**The pressure of CdTe (zinc blende) and the volume per atom needed to hit the target**

I wanted to find the volume per atom at which CdTe (zinc blende) has a pressure of 0.0 GPa (tolerance 0.3 GPa), so I ran VASP with r2SCAN50 at several settings. Any run I do has to be at one of 30.946, 32.263, 34.239 and 34.897 Å³, as no other settings are possible.

I began with 32.263 Å³, which gave 3.1 GPa.

The value so far was too high. Since a smaller volume means a higher pressure, I knew which side to go to, and the next run at 34.239 Å³ gave 0.0 GPa. This meets the target of 0.0 GPa within the tolerance, and I ended the search after two runs.